Biaxial strain in the (0001) plane as a control of the density in ScIn3N4 (P3m1)

Using PBEsol in GPAW, we search for the biaxial strain in the (0001) plane at which ScIn3N4 (P3m1) has a density of 6.19 g/cm³, to within 0.01 g/cm³. Calculations are available only at -1.6, -0.8, 0, +0.8 and +1.6 %.

A first run at -1.6 % returns 6.24 g/cm³. It is known that stretching a crystal usually lowers its density. As the result was too high, the search moved to 0 % and obtained 6.14 g/cm³. The linear estimate from the last two runs places the target near -0.80 %. We run at -0.8 %, the closest available setting, and obtain 6.19 g/cm³. The result meets the target of 6.19 g/cm³ within the tolerance, ending the search after three runs.